## Strain normal to the plane of CsAuBr2Cl (Cm) as a function of biaxial strain in the (100) plane

We want the biaxial strain in the (100) plane that brings the strain normal to the plane of CsAuBr2Cl (Cm) to −0.8 %. A deviation of up to 0.2 % is accepted. The runs use PET-OMat-S+D3(BJ), in UPET. Runs are only possible at -2, -1, +1 and +2 %.

Run one, at −1 %, returns 0.8 %.

The result so far is too high. Physics gives a guide here: a crystal that is stretched in a plane usually gets thinner across it. Following it, we choose +1 % and obtain −0.8 %. The result falls within the tolerance. No further runs are needed.